The search concerned 12 crystals of four elements. A Young's modulus of 232.1 GPa, with a tolerance of 8.0 GPa, was to be found, and the candidates were calculated one at a time at the PBE level with VASP 6.6.1.

The candidates are listed below together with their mean nearest-neighbour distance, taken from earlier calculations.

| candidate | structure | mean nearest-neighbour distance (Å) |
|---|---|---|
| Al3GaIn2P6 | Cm | 2.411 |
| AlIn3Sb2P2 | Amm2 | 2.595 |
| CsPbBr2Cl | P4/mmm | 3.185 |
| NaLiAl2Se4 | P4/mmm | 2.629 |
| Zn2CdHg3S6 | P3m1 | 2.470 |
| Ti2AlNi2P | R3m | 2.392 |
| Zn2Hg2SeS3 | P3m1 | 2.447 |
| MgZn2Te2Se | P3m1 | 2.629 |
| Cs2Rb2Se3S3 | Cm | 2.738 |
| ScAlGa2O6 | R3 | 1.942 |
| Cs2NaLaCl6 | Fm-3m | 3.011 |
| Li2SnTeO6 | R3 | 1.972 |

In earlier results for crystals of four elements, candidates with a larger mean nearest-neighbour distance mostly showed a lower Young's modulus. The search is directed accordingly.

The calculations began with MgZn2Te2Se, whose Young's modulus came out as 49.1 GPa. The value falls short of the target. Accordingly, ScAlGa2O6, whose mean nearest-neighbour distance is smaller at 1.942 Å, was calculated next and yielded 229.9 GPa. The target of 232.1 GPa is thus met within the tolerance, and the search is concluded after two runs.